At which biaxial strain in the (001) plane does the mean nearest-neighbour distance of MgCdHF3 (Cmcm) reach 1.9014 Å, within 0.0006 Å? PBEsol calculations in VASP 6.6.1 answer this. Calculations are available only at the following settings: 0, +0.5, +1 and +1.5 %.

The search begins at 0 %, with a result of 1.8982 Å.

Because stretching a crystal usually moves its atoms apart and the value so far is too low, +1 % is the setting to try next. It gives 1.9055 Å.

A linear estimate from the last two runs points to about +0.44 %. The closest setting available is +0.5 %, which gives 1.9018 Å.

The value falls inside the tolerance around the target, 1.9014 Å, and the search ends.